Among 10 crystals with the half-Heusler structure, I look for one whose maximum zone-centre phonon frequency without LO shift is 166.8 cm⁻¹ within 5.0 cm⁻¹. Each candidate gets its own WC calculation in GPAW.

I list below the known volume per atom of the candidates, as obtained in earlier calculations.

```
candidate	volume per atom (Å³)
HfInAu	21.82
ZrCoP	15.01
ScPdAs	18.59
ZrCoAs	16.07
TaPtSi	17.65
ScPdP	17.44
TiInAu	20.41
HfNiGe	16.29
YNiBi	21.79
TaNiSi	14.82
```

Earlier results for crystals with the half-Heusler structure show that those with a larger volume per atom mostly have a smaller value of maximum zone-centre phonon frequency without LO shift. I use this to choose the next candidate.

For TaPtSi, the first candidate, the maximum zone-centre phonon frequency without LO shift comes out as 246.3 cm⁻¹. That is too high, so I take a crystal with a larger volume per atom next: HfInAu, whose volume per atom is 21.82 Å³. It gives 163.3 cm⁻¹. The result lies within the tolerance, so this crystal is the one sought.